Question: which pressure gives GaN (wurtzite) a lattice parameter a of 3.120 Å, within 0.003 Å? It is answered by runs with AM05 in VASP. At settings other than 0, 3, 6, 9 and 12 GPa, no runs are possible.

To begin, 0 GPa is tried, giving 3.179 Å.

Known from physics: pressure usually shortens the lattice parameters. With the current value too high, the search moves to 6 GPa and obtains 3.148 Å.

By a linear estimate from the last two runs, the target lies near 11.4 GPa. The closest setting available, 12 GPa, gives 3.119 Å.

Since this lies within the tolerance of the target value, no further runs are needed.